We look for a density of 4.55 g/cm³, within 0.20 g/cm³, among 13 crystals of three elements. Each candidate gets its own PET-OMat-S calculation in UPET 0.3.1.

The following table gives the mean atomic mass, known in advance, for all candidates:

```
candidate  structure  mean atomic mass (u)
CuAg3I4         R-3m                111.84
Sc3Al2N5      I4/mmm                 25.89
HfCoSi2         Pmmm                 73.40
SnPb4S5         R-3m                110.78
SrFePt          Imma                112.85
TiTaN2         P-6m2                 64.21
ScNbO4        Pmn2_1                 33.64
MnCrSe2        P-3m1                 66.22
TiWC          Pna2_1                 81.24
Co2PI          P-6m2                 68.94
Al2CuO4         Imma                 25.93
FeNi7Pt6      P4/mmm                116.94
V2RuMo       Heusler                 74.73
```

Earlier results for crystals of three elements show that a higher mean atomic mass mostly goes with a higher density. This guides the choice among these candidates. The search begins with V2RuMo. The result is 8.88 g/cm³. Since the result is too high, the next choice is Al2CuO4, with a lower mean atomic mass of 25.93 u. The calculation gives 4.45 g/cm³. Its result meets the target of 4.55 g/cm³. This crystal is the answer.